The aim was to identify, among 12 films with (100) faces that contain germanium, a crystal whose work function is 4.960 eV to within 0.040 eV, with each candidate calculated in turn by PBEsol in GPAW. From earlier calculations, the mean nearest-neighbour distance is available for all candidates. These values are listed below.

| candidate | crystal structure | film | mean nearest-neighbour distance (Å) |
|---|---|---|---|
| TiNiSiGe(100) | Pmn2_1 | 5.7 Å | 2.448 |
| TiVSi2Ge2(100) | C2 | 4.2 Å | 2.530 |
| NiPtGe2(100) | Pmn2_1 | 7.2 Å | 2.383 |
| Ru2SiGe(100) | P2_1 | 4.8 Å | 2.420 |
| CeNi2Ge2(100) | I4/mmm | 4.1 Å | 2.385 |
| Lu2Al2SiGe(100) | Imm2 | 7.9 Å | 2.590 |
| GeC3(100) | Imm2 | 5.7 Å | 1.571 |
| W2MoSi5Ge(100) | – | 12 Å, Ge at the surface | 2.514 |
| Si3Ge2C(100) | Imm2 | 5.4 Å | 2.057 |
| ZrGe(100) | NiAs type | 5.6 Å | 2.678 |
| MoSiGe(100) | Pnma | 9.3 Å | 2.515 |
| TiNiGe2(100) | Pmn2_1 | 3.9 Å | 2.435 |

Since earlier results for films with (100) faces that contain germanium show that a larger mean nearest-neighbour distance mostly goes with a smaller work function, the candidates are chosen with this in mind. For the first candidate, Lu2Al2SiGe(100), the calculation gives 3.728 eV. Being too low, this led us to a candidate with a smaller mean nearest-neighbour distance, namely GeC3(100) (1.571 Å), for which the calculation gives 5.122 eV. With the result above the target, we turned to Si3Ge2C(100), whose mean nearest-neighbour distance of 2.057 Å is larger, and found 4.976 eV. With this result, the search has found the crystal it was looking for, after three runs.